### Locating a desired density among crystals of space group C2/m

To find a crystal with a density of 9.98 g/cm³ (tolerance 0.50 g/cm³) among 16 crystals of space group C2/m, we calculated candidates individually with EAM in LAMMPS.

The mean atomic mass of each candidate is already known and listed below.

```
candidate  mean atomic mass (u)
W7Mo                        173
Al7Ni                        31
Ni12PdPt2                    80
FeNi4                        58
TaPt5                       193
Ni4Pd                        68
FeCo2                        58
Au3Pt                       196
Fe3CoNi2                     57
W6Mo                        171
CoPd5                        99
Au4Pd                       179
CoNi4                        59
CoCu3                        62
Re2W5                       185
FePd                         81
```

Earlier results for crystals of space group C2/m show that those with a higher mean atomic mass mostly have a higher density, and this trend guided the choice of candidates. The first candidate, W6Mo, gives a density of 17.93 g/cm³. Being too high, the value calls for a lower mean atomic mass. For Ni12PdPt2, with 80 u, the result is 11.36 g/cm³. Assuming a linear relation between the last two points, the target corresponds to a mean atomic mass of roughly 61 u. Among the candidates left, CoCu3 is closest at 62 u, and it yields 8.89 g/cm³. Following the linear estimate of about 70 u for the mean atomic mass, the next candidate was Ni4Pd (68 u), which yields 9.61 g/cm³. No other candidates were needed, because this crystal meets the target of 9.98 g/cm³ within the tolerance.